Finding a crystal with a chosen minimum direct gap among crystals that contain arsenic

Which of these 15 crystals that contain arsenic has a minimum direct gap of 2.10 eV, within 0.07 eV? I calculate the minimum direct gap one candidate at a time, with HSEsol in the unnamed plane-wave code. The geometries come from an earlier r2SCAN relaxation. Known mean atomic mass for all candidates:

| candidate | structure | mean atomic mass (u) |
|---|---|---|
| Ga2SbAs | Pmm2 | 84.0 |
| GaIn2As3 | I-4m2 | 87.4 |
| SrAgAs | P6_3/mmc | 90.1 |
| BaAgAs | P6_3/mmc | 106.7 |
| CdGeAs2 | I-42d | 83.7 |
| CaAgAs | P6_3/mmc | 74.3 |
| In3As2P | P3m1 | 87.5 |
| Al3InAsP3 | Pmm2 | 45.5 |
| Al3GaAsP3 | Pmm2 | 39.8 |
| Ga5Sb3As2 | Imm2 | 86.4 |
| LaMnAsO | P4/nmm | 71.2 |
| AlGaIn4As6 | Cm | 83.8 |
| In2AsP | P3m1 | 83.9 |
| Al3BAsP3 | Pmm2 | 32.4 |
| Ga2BSbAs2 | P3m1 | 70.3 |

Previous results for crystals that contain arsenic link mean atomic mass and minimum direct gap. Those with a higher mean atomic mass mostly have a smaller minimum direct gap, and I choose on that basis. The first calculation, for Ga2SbAs, gives 0.64 eV. Below target. The next choice is Al3GaAsP3, with a lower mean atomic mass of 39.8 u, giving 2.13 eV. So this is the one, and I stop here.